Pressure needed to reach a target volume per atom in Hg2AsF (R3m)

At which pressure does the volume per atom of Hg2AsF (R3m) reach 24.6 Å³, within 0.3 Å³? This is answered here by calculations with PBE in Quantum ESPRESSO. Calculations are available only at the following settings: 0, 1, 2, 3 and 4 GPa.

The first run, at 0 GPa, gives 26.8 Å³. The value so far is too high. Since pressure lowers the volume per atom, the next setting to try is 2 GPa, which gives 24.6 Å³. The value is within the tolerance, which completes the search after two runs.